This memo reports a search for the thickness of a film with (110) faces at which ZnO (zinc blende) has a band gap of 2.818 eV, to within 0.020 eV. All runs use HSE06@PBE in GPAW 26.7.0. Prior to the calculations, each structure was relaxed with PBE. Only the following settings can be checked: 6.5, 8.2, 9.8 and 11.5 Å.

Run 1 was made at 11.5 Å and gave 2.610 eV. Too low at the extreme setting means every candidate left lies on one side of it. The next run uses 8.2 Å and returns 2.813 eV. This lies within tolerance of the target of 2.818 eV, and the search ends after two runs.